The density across crystals of space group P-6m2 that contain nitrogen: a search for a set value

Among 10 crystals of space group P-6m2 that contain nitrogen, one with a density of 8.739 g/cm³ to within 0.300 g/cm³ is sought. Candidates are calculated one after another, using PET-MAD-S 1.6 in UPET 0.3.1.

For each candidate, the mean atomic mass is known in advance. The values are as follows.

```
candidate   mean atomic mass (u)
Zr3HfNb4N8                  58.5
TaNbN2                      75.5
TiW2CN2                     75.9
Ta2MoN3                     83.3
TaW2CN2                     98.1
Ga2CuGeN4                   41.5
Na6AsN                      28.4
TaNb6N7                     59.7
ZrHf5N6                     89.0
NbMo3N4                     54.6
```

Earlier results for crystals of space group P-6m2 that contain nitrogen show that those with a higher mean atomic mass mostly have a higher density. This guides the choice of candidates. The first calculation, for Ta2MoN3, gives 13.115 g/cm³. This is above the target, so a crystal with a lower mean atomic mass is taken next: Zr3HfNb4N8, with a mean atomic mass of 58.5 u. It gives 8.632 g/cm³. The value is within the tolerance of the target, so this is the crystal that was looked for, and two runs were needed.